**Search over shear strain between [0001] and [1-100] for a prescribed band gap of GaN (wurtzite)**

Using VASP 6.6.1 with HSE06, we determined which shear strain between [0001] and [1-100] brings the band gap of GaN (wurtzite) to 3.135 eV, allowing a deviation of 0.009 eV. The structures employed here were taken from earlier relaxations performed with r2SCAN. Runs are available at 0, +1.5, +3 and +4.5 % and at no other settings.

A calculation at +3 % gives a value of 3.118 eV. This is too low, and since a single run does not indicate which direction to take, a second run was performed at 0 %. It gives 3.192 eV. The results at 0 % and +3 % enclose the target. A run at the intermediate setting +1.5 % gives 3.163 eV. Although the target of 3.135 eV is bracketed by the results for the adjacent settings +1.5 % and +3 %, both lie outside the tolerance. Of the two, +3 % gives the closer value, 3.118 eV. Linear interpolation suggests that the target would be reached at roughly +2.4 %.

A full record of the runs, in the order in which they were made, is given below.

| strain (%) | band gap (eV) |
|---|---|
| 3 | 3.118 |
| 0 | 3.192 |
| 1.5 | 3.163 |